The question addressed here is at which pressure the density of HfTiPb2O6 (P4/mmm) equals 9.34 g/cm³ to within 0.03 g/cm³. Calculations with PBE in Quantum ESPRESSO are used to answer it. The available runs are restricted to the settings 0, 2.5, 5 and 10 GPa.

The initial run is made at 0 GPa and gives 9.06 g/cm³. As the current value is too low and pressure raises the density, the search moves to 2.5 GPa. The result there is 9.19 g/cm³.

From the last two runs, a linear estimate puts the target at approximately 5.4 GPa. The next run is therefore at 5 GPa, the nearest setting available, and gives 9.32 g/cm³. The result agrees with the target of 9.34 g/cm³ within the tolerance, so no further run is needed.